The volume per atom of NiCu2Sn (Amm2) depends on the biaxial strain in the (001) plane. Using PBEsol in VASP, we search for the setting that brings it to 13.09 Å³, within 0.02 Å³. Runs are available at -2, -1, 0, +1 and +2 % and at no other settings.

At 0 %, the calculation yields 13.30 Å³. Because the current value is too high and stretching a crystal usually gives it more volume, the setting is moved accordingly. The run at -1 % gives 13.18 Å³. From the last two runs, a linear estimate gives about -1.7 %. The next run is made at -2 %, the setting closest to it, with the result 13.08 Å³. At -2 % the value of 13.08 Å³ is close enough to the target, and the search is complete.